The task is to find the biaxial strain in the (110) plane that brings the volume per atom of GeC (zinc blende) to 11.83 Å³, within 0.03 Å³. Each run is a PET-OMAD-S calculation in UPET 0.3.1. Only the settings -2.25, -1.5, -0.75 and 0 % are open to us.

The search starts at -0.75 %, which gives 11.74 Å³. So far the value is too low. We know that stretching a crystal usually gives it more volume. The search therefore moves to 0 %. The result is 11.88 Å³. The target of 11.83 Å³ is bracketed by -0.75 % and 0 %. There is no setting between these two. Neither result is within the tolerance. We report 0 % as closest, with 11.88 Å³. A straight line between the two results hits the target at roughly -0.27 %.